The question was at which biaxial strain in the (001) plane the minimum direct gap of Ba2SnO4 (I4/mmm) reached 2.52 eV, within 0.01 eV. We answered it with optB88-vdW calculations in CP2K. Runs were possible only at -1.6, -0.8, 0, +0.8 and +1.6 %.

The search began at -0.8 %, which gave 2.56 eV. This was too high. With one run only, the direction was unknown. A run at +0.8 % gave 2.48 eV. A linear estimate put the target at about 0.00 %. The next run used 0 %, the nearest setting. Result: 2.52 eV. The target was 2.52 eV, and this result fell within the tolerance. The search ended.